Aim: find which of 12 crystals of space group P3m1 has a minimum direct gap of 2.30 eV, within 0.09 eV. The minimum direct gap is calculated with PBE in ABINIT, one candidate at a time. These calculations start from structures relaxed with another method, PBEsol. The mean atomic mass is already known for each candidate:

| candidate | mean atomic mass (u) |
|---|---|
| Cd5SnSe4S2 | 88.4 |
| AlGa2BN4 | 29.2 |
| SiGe3 | 61.5 |
| Mg2SbCl | 51.5 |
| Cd2SeS | 84.0 |
| HfHgCO | 101.8 |
| Cd5HgSe4S2 | 95.2 |
| Ca2SbCl | 59.3 |
| YScGaN3 | 40.9 |
| GaIn2P3 | 65.4 |
| Si4SnC5 | 29.1 |
| Sr2SbCl | 83.1 |

The choice uses a trend seen before in crystals of space group P3m1. Crystals of this kind with a higher mean atomic mass mostly have a smaller minimum direct gap.

Run 1 is for AlGa2BN4. It gives 3.08 eV.

Too high. So the next candidate has a higher mean atomic mass. This is Mg2SbCl, at 51.5 u. Result: 0.97 eV.

A straight line through the last two results puts the target at a mean atomic mass of about 37.4 u. Of the candidates left, YScGaN3 comes nearest with 40.9 u, and it gives 1.80 eV.

Search ended. Based on the results so far and the search rule, the wanted crystal should have a mean atomic mass between 29.2 u and 40.9 u. No untried candidate lies in this range. The closest result was that of YScGaN3, with 1.80 eV.